Goal: find the pressure at which Ni3CuN (Pm-3m) has a shortest interatomic distance of 1.825 Å (±0.002 Å). All runs used PBEsol in the unnamed plane-wave code. Runs are only available at -2, -1, 0, 0.3, 0.7, 1.5, 3, 5, 7.5 and 10 GPa.

Starting at 5 GPa: 1.830 Å. Pressure usually brings the atoms closer together. With the current value too high, that points to 10 GPa, and the run there gives 1.818 Å. The last two runs, joined by a straight line, put the target near 7.08 GPa. The closest available, 7.5 GPa, gives 1.824 Å. That is within the tolerance, so the search stops here.